I looked for the strain along [001] under uniaxial stress at which the volume per atom of CdSO4 (Pmn2_1) comes to 12.727 Å³, within 0.020 Å³, using MACE-MPA-0 in MACE. The setup allows runs at -4.5, -3, -1.5 and 0 % and at no other settings.

The first run, at −4.5 %, gives 12.508 Å³. The value so far is too low. Since stretching a crystal usually gives it more volume, the next run was −3 %, which gave 12.619 Å³. A linear estimate through the last two runs gives about −1.5 %. −1.5 % is the nearest setting there, with 12.731 Å³. This meets the target of 12.727 Å³ within the tolerance, and the search stops after three runs.